The question here is at which pressure the lattice parameter a of TaAlO4 (P-4m2) reaches 3.3552 Å, within 0.0030 Å. We answer it with PBE calculations in GPAW. Runs can only be done at the following settings: 0, 4, 8, 12 and 16 GPa.

We start at 12 GPa and get 3.3689 Å.

The value so far is too high. Since pressure usually shortens the lattice parameters, the next setting to try is 16 GPa, and it gives 3.3554 Å.

This falls inside the tolerance, so the search is finished.